**Locating a chosen band gap among crystals that contain tin**

Calculations with LDA, carried out in VASP 6.6.1 for one candidate after another, are used to find which of 10 crystals that contain tin has a band gap of 3.08 eV within 0.10 eV. Before these calculations, all structures were relaxed with r2SCAN+rVV10.

Already available for all candidates is the mean atomic mass, listed in the following table.

```json
[
  {"candidate": "CdSnSe2", "structure": "P-6m2", "mean atomic mass (u)": 97.27},
  {"candidate": "GeSn6C5", "structure": "P3m1", "mean atomic mass (u)": 70.41},
  {"candidate": "GeSnPb2F8", "structure": "P4mm", "mean atomic mass (u)": 63.14},
  {"candidate": "Sn3Te4", "structure": "R-3m", "mean atomic mass (u)": 123.79},
  {"candidate": "Ba2GeSnF8", "structure": "P4mm", "mean atomic mass (u)": 51.50},
  {"candidate": "SnHCl2", "structure": "P2_1/c", "mean atomic mass (u)": 47.65},
  {"candidate": "Ca2GeSnF8", "structure": "P4mm", "mean atomic mass (u)": 35.29},
  {"candidate": "PtSnSe2S2", "structure": "C2/m", "mean atomic mass (u)": 89.31},
  {"candidate": "PtSn2Se3S3", "structure": "Cm", "mean atomic mass (u)": 85.07},
  {"candidate": "CuSn3O4", "structure": "Amm2", "mean atomic mass (u)": 60.46}
]
```

Among crystals that contain tin, a higher mean atomic mass has mostly gone together with a smaller band gap in earlier results, and the search makes use of this.

We begin with PtSnSe2S2, which gives 0.25 eV.

Below the target as it is, this result calls for a crystal with a lower mean atomic mass. The choice falls on SnHCl2, with 47.65 u, which gives 3.09 eV.

Here the target of 3.08 eV is met, and the crystal in question has been found after two runs.